Searching films that contain boron for a target minimum direct gap

Among 8 films that contain boron, I looked for one with a minimum direct gap of 4.280 eV, within 0.100 eV. I calculated the minimum direct gap with PBEsol in VASP, one candidate at a time.

From earlier calculations I already have the mean nearest-neighbour distance of every candidate. They are listed here:

| candidate | crystal structure | film | mean nearest-neighbour distance (Å) |
|---|---|---|---|
| AlB2N3(11-20) | P3m1 | 8.2 Å | 1.563 |
| NaBF4(100) | Cmcm | 6.8 Å | 1.557 |
| B5SbAs4(11-20) | R3m | 6.9 Å | 2.047 |
| Al2BAsP2(100) | Imm2 | 5.5 Å | 2.111 |
| AlBSbAs(11-20) | R3m | 3.8 Å | 2.158 |
| BAs(110) | zinc blende | 10.1 Å | 2.037 |
| GaInBP3(11-20) | P3m1 | 3.7 Å | 2.116 |
| Mg3BN3(110) | P4/mmm | 10.9 Å | 1.750 |

Earlier results show that, among films that contain boron, a larger mean nearest-neighbour distance mostly goes with a smaller minimum direct gap. This guided which candidate I tried next. For the first candidate, B5SbAs4(11-20), I obtained 0.634 eV. To bring the value up, I turned to a crystal with a smaller mean nearest-neighbour distance. That was NaBF4(100), at 1.557 Å, which gave 7.910 eV. A straight line through the last two results puts the target at a mean nearest-neighbour distance of about 1.801 Å. Of the candidates left, Mg3BN3(110) comes nearest with 1.750 Å, and it gave 0.724 eV. The value lies below the target, so I went on to AlB2N3(11-20), whose mean nearest-neighbour distance is smaller (1.563 Å). It gave 2.453 eV. After four runs, I stopped the search without a match. Judging from the results so far and the rule that guided the search, the wanted crystal should have a mean nearest-neighbour distance between 1.557 Å and 1.563 Å, but none of the untried candidates lies in that range. The closest result was that of AlB2N3(11-20), at 2.453 eV.